Our aim was to tune the biaxial strain in the (001) plane until the volume per atom of Hf2N (rutile) came within 0.050 Å³ of 15.254 Å³. All runs were done in GPAW 26.7.0 with PBEsol. The calculations could be done at 0, +1.2, +2.4 and +3.6 % only.

The first run, at 0 %, gives 15.157 Å³. Our current value is too low. From physics we expect that stretching a crystal usually gives it more volume. Following that, we chose +2.4 %, and it gave 15.711 Å³. With the target between the values at 0 % and +2.4 %, the obvious next step is +1.2 %, which lies in between: 15.431 Å³. We could not find a setting that hits 15.254 Å³ within the tolerance. It sits between the results of the neighbouring settings 0 % and +1.2 %. Of these, 0 % comes closest with 15.157 Å³. Drawing a straight line between them suggests the target would be reached at about +0.4 %.